Using TPSS in VASP, candidates from 11 films that contain indium are calculated one after another to find an electron affinity of 3.95 eV, within 0.06 eV. The crystal structures had been relaxed with PBEsol before these calculations.

From earlier calculations, the band gaps of the candidates are as follows.

```
candidate	crystal structure	film	band gap (eV)
InGaZnO4(11-20)	R3m	8.3 Å	1.545
In2Se3(110)	Imm2	11.6 Å	1.371
AlGaIn3As5(11-20)	R3m	4.2 Å	1.704
In3As2P(110)	C222_1	5.7 Å	1.298
AlGa2In2P5(010)	Imm2	6.0 Å	0.254
GaInO3(001)	C2/m	11.8 Å	0.753
In2TeS(110)	Pmn2_1	7.8 Å	0.867
InAs(110)	zinc blende	10.8 Å	0.784
In2Te5(100)	I4/m	12.0 Å	1.101
ScInN2(11-20)	P3m1	7.1 Å	1.403
RbIn3Au2Te6(101)	–	8 Å, Au at the surface	1.311
```

For films that contain indium, earlier results point to a link: a larger band gap usually comes with a smaller electron affinity. The search uses this as a guide. For ScInN2(11-20), the first candidate, the electron affinity comes out as 3.09 eV. With the result too low, In2TeS(110) is chosen for its smaller band gap of 0.867 eV. It yields 4.56 eV. From a linear estimate through the last two results, the target lies near a band gap of 1.089 eV. The closest remaining candidate is In2Te5(100), at 1.101 eV, which gives 4.32 eV. The value lies above the target, so the search turns to a larger band gap and takes RbIn3Au2Te6(101), at 1.311 eV. This gives 3.96 eV. Its value matches the target of 3.95 eV within the tolerance, so the search ends here.